Which of 12 crystals of space group Immm that contain oxygen reaches a volume per atom of 10.7 Å³, within 0.1 Å³? We answer by computing candidates in turn with SevenNet-l3i5 in SevenNet. For guidance, the known mean atomic mass of each candidate appears below.

| candidate | mean atomic mass (u) |
|---|---|
| SiGe2SnO8 | 35 |
| Ti3VO8 | 27 |
| Hf2GeO6 | 58 |
| Mg2ZnO3 | 27 |
| SiSnPb2O8 | 57 |
| Mg2SnO3 | 36 |
| Zr4HfO10 | 47 |
| Hf2SnO6 | 64 |
| Ba2CuO3 | 64 |
| HfTiV2O8 | 38 |
| Hf2TiSnO8 | 54 |
| Hf2SiGeO8 | 49 |

In earlier results for crystals of space group Immm that contain oxygen, a higher mean atomic mass usually accompanies a larger volume per atom. Candidates are chosen with this in mind.

Our first candidate, Ba2CuO3, yields 17.6 Å³. The value lies above the target, so we move to a lower mean atomic mass. Ti3VO8 has 27 u and gives 10.6 Å³. This crystal is therefore the one sought, and the search ends.